Screening crystals that contain phosphorus by band gap

Which of these 10 crystals that contain phosphorus reaches a band gap of 0.843 eV, within 0.100 eV? We find out by running LDA in GPAW on one candidate after another. The structures used here had already been relaxed with r2SCAN.

For each candidate we already know the mean atomic mass, shown in the table below.

| candidate | structure | mean atomic mass (u) |
|---|---|---|
| BP | zinc blende | 21 |
| AlGa2In2As3P2 | Cm | 68 |
| YPO4 | I4_1/amd | 31 |
| Zr4GeP7 | Pm | 55 |
| Ag3PS4 | I-42m | 60 |
| GaPO4 | Pnma | 27 |
| Au2As2P | C2/m | 115 |
| KZnP | P6_3/mmc | 45 |
| MgCoPI | Pmm2 | 60 |
| GaIn2SbP2 | P3m1 | 81 |

Earlier results give a guide for crystals that contain phosphorus: when the mean atomic mass is higher, the band gap is mostly smaller.

Starting with Zr4GeP7, we get 0.000 eV.

Below the target, so we choose KZnP, whose mean atomic mass of 45 u is lower, and obtain 0.751 eV.

This is the crystal we were looking for, found after two runs.